### Tuning Ga2In2AsP3 (R3m) to a wanted in-plane stress by varying the biaxial strain in the (0001) plane

To find the biaxial strain in the (0001) plane that brings the in-plane stress of Ga2In2AsP3 (R3m) to 3.49 GPa (within 0.40 GPa), I ran a series of GFN1-xTB calculations with tblite 0.8.0. The settings available are -3, -1.5, +1.5 and +3 %. No other values can be run.

Starting at +1.5 %, the run gives 1.79 GPa. The value so far is too low. Since more stretching needs more tensile stress, the next setting to try is +3 %, and that gives 3.38 GPa. That is within the tolerance, so the search stops here.